# Matching a wanted band gap within a set of crystals of space group P3

Among 14 crystals of space group P3, one with a band gap of 1.77 eV, within 0.10 eV, is sought. Calculations with PBEsol in the unnamed plane-wave code are run one candidate at a time. The following table lists the candidates with their mean atomic mass, known beforehand.

| candidate | mean atomic mass (u) |
|---|---|
| Ba2GaIn3O8 | 58.35 |
| Si6Ge2Sn3C | 56.83 |
| AlGaI6O18 | 44.08 |
| MgBe4CdTe6 | 78.20 |
| Ba2ScAl3O8 | 37.75 |
| Ba2Sc3GaO8 | 43.37 |
| SrAlGaGe2O8 | 35.20 |
| Ca3Ag3AsP2 | 64.52 |
| Sc3Al3GaIn4BN12 | 38.49 |
| NiAuF6 | 46.21 |
| Ti3Ir3SiGe2 | 99.29 |
| Al2Ga3InAsN5 | 43.58 |
| Ba2Al3InO8 | 42.74 |
| Sc3Al3Ga3In2BN12 | 34.73 |

Among crystals of space group P3, a higher mean atomic mass mostly goes with a smaller band gap. This follows from earlier results and guides the search.

1. We start with Si6Ge2Sn3C, which gives 0.00 eV.
2. This is too low, so the next candidate has a lower mean atomic mass: Sc3Al3Ga3In2BN12, with 34.73 u. It gives 1.72 eV.

This crystal is the one we looked for. The search ends here.